Finding the pressure that gives InP (zinc blende) the wanted volume per atom

We want the pressure at which InP (zinc blende) has a volume per atom of 21.24 Å³, within 0.30 Å³. The calculations for this are done with LDA in the unnamed code. We can only run the calculations at the following settings: -2, -1, 0, 2.1, 4.5, 9, 15, 22.5 and 30 GPa. Values in between are not available.

Our first run is at 0 GPa. It gives 24.73 Å³.

The value so far is too high. Since pressure lowers the volume per atom, the next run uses 15 GPa, and it gives 21.29 Å³. That is close enough to the target of 21.24 Å³, so the search stops here after two runs.